# Matching a wanted ionisation energy within a set of films with (010) faces that contain oxygen

Which of 12 films with (010) faces that contain oxygen has an ionisation energy of 7.178 eV, within 0.100 eV? The ionisation energy is calculated for one candidate at a time with r2SCAN in the unnamed code. The crystal structures had been relaxed beforehand with PBEsol. For each candidate, the band gap has already been calculated. These values are as follows.

| candidate | crystal structure | film | band gap (eV) |
|---|---|---|---|
| TiVO4(010) | Pc | 9.1 Å | 0.29 |
| Sr3Fe2O5(010) | Immm | 3.8 Å | 0.95 |
| MgZn3O4(010) | Cm | 4.9 Å | 2.33 |
| SnO2(010) | Pbca | 14.5 Å | 2.00 |
| TiSiN2O(010) | Cc | 8.7 Å | 2.10 |
| In2Ag3BiO6(010) | C2/m | 15.3 Å | 1.79 |
| In4Te3O3(010) | Cm | 4.2 Å | 1.84 |
| NbAlO4(010) | Pnc2 | 11.5 Å | 3.43 |
| HfTiO4(010) | Pc | 14.8 Å | 3.37 |
| GeTe2O6(010) | P2_1/c | 13.8 Å | 2.99 |
| AlIn2Cu3O6(010) | C2/m | 9.5 Å | 0.50 |
| Ta2O5(010) | Pmmn | 6.5 Å | 2.43 |

In earlier results for films with (010) faces that contain oxygen, the band gap and the ionisation energy mostly rise together, so that a larger band gap tends to accompany a higher ionisation energy. This informs the choice of candidate.

The first result, for In4Te3O3(010), is 5.856 eV. The result is too low, so a crystal with a larger band gap is taken next: GeTe2O6(010), with a band gap of 2.99 eV. It gives 7.054 eV. From the last two results, a straight line indicates a band gap of roughly 3.11 eV. HfTiO4(010), whose band gap of 3.37 eV is nearest among those left, gives 7.645 eV. Result: no crystal found. Judging by the results so far and the rule that guided the search, the band gap of the sought crystal is expected to lie between 2.99 eV and 3.37 eV. No untried candidate lies in this interval. The closest result was 7.054 eV, for GeTe2O6(010).